## Locating a chosen Young's modulus among crystals that contain cadmium

We screen 11 crystals that contain cadmium for a Young's modulus of 74.51 GPa, with a tolerance of 2.00 GPa. Each calculation uses r2SCAN in VASP 6.6.1 and treats a single candidate. The following table lists the mean nearest-neighbour distance of every candidate from earlier calculations.

```
candidate,mean nearest-neighbour distance (Å)
CdPd (WC type),2.8135
Cd2TeS (P3m1),2.6255
Cd2HgTe3 (I-4m2),2.8409
MgCd (P4/mmm),3.0281
Cd4Te3Se (Amm2),2.7520
CdGeP2 (I-42d),2.3934
HgCdSe2 (P-4m2),2.6642
Cr2CdSe4 (spinel),2.5622
MgCdO2 (P3m1),2.0225
Cd3HgSeS3 (P3m1),2.5682
Cd2GeSnAsP3 (P1),2.4324
```

The choice of candidates follows a trend in earlier results for crystals that contain cadmium. There, a larger mean nearest-neighbour distance mostly comes with a lower Young's modulus. The first candidate is MgCdO2. Its Young's modulus comes out as 84.55 GPa. This exceeds the target. The next candidate has a larger mean nearest-neighbour distance. We choose CdGeP2, with 2.3934 Å, which yields 100.06 GPa. CdGeP2 does not follow the trend. Its result moves away from the target, so the mean nearest-neighbour distance is not the sole guide. The search goes on. Since the value is above the target, we try HgCdSe2, with a larger mean nearest-neighbour distance of 2.6642 Å. This gives 39.28 GPa. A straight line through the last two results puts the target at a mean nearest-neighbour distance of about 2.5072 Å. Among the remaining candidates, Cr2CdSe4 comes nearest, at 2.5622 Å. It gives 74.24 GPa. With this result inside the tolerance, the search identifies this crystal and stops.